Finding the biaxial strain in the (001) plane at which MnZnS2 (Cm) has the wanted band gap

For MnZnS2 (Cm), the task is to tune the biaxial strain in the (001) plane until the band gap is 1.12 eV, within 0.01 eV. Each setting is calculated with PBEsol in VASP 6.6.1. The calculations can be done at -0.75, 0, +0.75 and +1.5 % and at no other settings.

The first run, at 0 %, gives 1.17 eV.

That is too high, and one run does not tell us which way to go, so we made a second run at −0.75 %. It gives 1.13 eV.

The value is within the tolerance, and we stopped the search at this point, after two runs in total.